## Picking a crystal by its transverse speed of sound from crystals that contain zinc

Among 13 crystals that contain zinc, which one has a transverse speed of sound of 2.489 km/s, within 0.030 km/s? I find out with vdW-DF-cx calculations in SIESTA, one crystal at a time.

The mean atomic mass of each candidate is already known and listed below.

```
candidate     structure  mean atomic mass (u)
Zn6Mo             Fm-3m                 69.75
ZnAg2SnS4         I-42m                 66.01
CaZnTe2            R-3m                 90.16
ZnPbSeS             R3m                 95.90
Cu2ZnSnS4         I-42m                 54.93
ZnO            wurtzite                 40.69
ZnCuAgSnS4          I-4                 60.47
Zn4TeSe3          P-43m                 78.25
Zn4Te3Se          P-43m                 90.41
ZnO            P4_2/mnm                 40.69
Zn2NiCu            Pmmm                 63.25
MgZn4Se2S3          R3m                 53.99
ZnO         zinc blende                 40.69
```

For crystals that contain zinc, a higher mean atomic mass has mostly gone with a lower transverse speed of sound in earlier results, and this guides my choice. Starting with ZnCuAgSnS4, I find 1.999 km/s. Since the value is too low, I move to ZnO (wurtzite), whose mean atomic mass is lower at 40.69 u. The result is 2.505 km/s. This is the crystal I was after, which ends the search.